Finding a crystal with the wanted Fermi velocity among crystals of space group R-3m

This page records a search among 12 crystals of space group R-3m for a Fermi velocity of 2.236 ×10⁵ m/s (tolerance 0.200 ×10⁵ m/s). Calculations were done one by one with PBEsol in the unnamed code. The mean nearest-neighbour distance of each candidate is already known from earlier calculations, and I list it in the table below.

| candidate | mean nearest-neighbour distance (Å) |
|---|---|
| NiAuO2 | 1.97 |
| TiAlC2 | 2.14 |
| NiCuO2 | 1.84 |
| Zr2SiC | 2.42 |
| RhRu | 2.66 |
| InAuSe2 | 2.76 |
| In2SbP | 2.81 |
| Sc2GeS | 2.64 |
| TaSiGe2 | 2.57 |
| ZrTiGe2 | 2.61 |
| Pd | 2.73 |
| NiAgO2 | 1.97 |

Among crystals of space group R-3m, a larger mean nearest-neighbour distance has mostly gone with a higher Fermi velocity in earlier results, so I let that guide which candidate to try.

I started with Sc2GeS, which gives 4.258 ×10⁵ m/s.

Since the result is above the target, I picked TiAlC2, with a smaller mean nearest-neighbour distance of 2.14 Å. Its result is 4.668 ×10⁵ m/s.

TiAlC2 broke the rule of thumb, moving away from the target, so mean nearest-neighbour distance is only a rough guide. The search continued. To bring the value down I chose NiCuO2, with a smaller mean nearest-neighbour distance (1.84 Å). It gives 2.160 ×10⁵ m/s.

This crystal is the match, and the search is finished after three runs.